This page records a search among 10 crystals of space group P4/mmm for a density of 8.7 g/cm³, with a tolerance of 0.1 g/cm³. Each candidate is calculated in turn with PBE in the unnamed plane-wave code.

For every candidate, the mean atomic mass is known in advance and is listed below.

```
candidate,mean atomic mass (u)
Mn6Zn2BN,48.5
Ba2SrNb3O9,52.3
Ca2TiPbO6,43.1
LaTi2AuO6,52.8
Sr2ZrSnO6,48.1
CrReO6,41.8
LiInO,45.9
CoWSi4,59.2
ZrHfPb2O6,78.0
MnFe4Co2Pt,73.9
```

The choice is guided by earlier results for crystals of space group P4/mmm, in which candidates with a higher mean atomic mass mostly have a higher density. A first calculation, for Mn6Zn2BN, yields a density of 6.9 g/cm³. Too low, then, so we look for a higher mean atomic mass and pick CoWSi4 (59.2 u). The result is 6.9 g/cm³. Since the value is too low, a crystal with a higher mean atomic mass comes next. That is MnFe4Co2Pt, at 73.9 u, and it yields 10.0 g/cm³. The search has ended without a match. Going by the results so far and the rule that guided the search, the crystal we are after should have a mean atomic mass between 59.2 u and 73.9 u, but none of the untried candidates falls in that range. The nearest result was for MnFe4Co2Pt, at 10.0 g/cm³.